Search over biaxial strain in the (001) plane for a chosen volume per atom of MgGa4CdO8 (F-43m)

Which biaxial strain in the (001) plane brings the volume per atom of MgGa4CdO8 (F-43m) to 10.682 Å³, give or take 0.010 Å³? The answer comes from LDA calculations in SIESTA. Results are available for -2, -1, 0, +1 and +2 %, and nowhere in between.

First, at 0 %: 10.825 Å³. The value so far is too high. Since stretching a crystal usually gives it more volume, the next run uses -2 %, which gives 10.678 Å³. With the target of 10.682 Å³ met within the tolerance, the search ends. For exactly 10.682 Å³, interpolation between the runs gives a setting of about -1.95 %.